# Finding a target density of states near the Fermi level among crystals that contain rhodium

Starting from 11 crystals that contain rhodium, candidates were calculated one by one with r2SCAN in the unnamed code to find one with a density of states near the Fermi level of 1.320 states/eV per atom, within 0.050 states/eV per atom. Earlier calculations had already given the mean nearest-neighbour distance for every candidate, as shown in the following table.

```
candidate,mean nearest-neighbour distance (Å)
Ni2Rh7 (P-31m),2.6219
LuRh3B (Pm-3m),2.2425
TiRh7 (Fm-3m),2.6929
PtRhIr2 (I4/mmm),2.7242
Pt6RhIr (P-6m2),2.7153
AgRhIr2 (P3m1),2.6873
NbNi2Rh (P4/mmm),2.6132
BaRh2 (cubic Laves),2.9385
Al2CuRh (C2/m),2.5636
AgRh (P3m1),2.6909
PdRh2 (Immm),2.6853
```

The choice of the next candidate was guided by earlier results for crystals that contain rhodium: in these, a larger mean nearest-neighbour distance was mostly found together with a higher density of states near the Fermi level.

First, Pt6RhIr was calculated, giving 1.748 states/eV per atom. Since the value was too high, Al2CuRh was calculated next, as its mean nearest-neighbour distance of 2.5636 Å was smaller. The result was 0.326 states/eV per atom. The straight line through the two latest results met the target at a mean nearest-neighbour distance of about 2.6696 Å, and PdRh2, at 2.6853 Å, was the nearest candidate left. It gave 1.714 states/eV per atom. A linear estimate from the last two results placed the target near a mean nearest-neighbour distance of 2.6508 Å. The closest remaining candidate was Ni2Rh7, at 2.6219 Å, which gave 1.302 states/eV per atom. The search ended here, since this crystal was the one being looked for.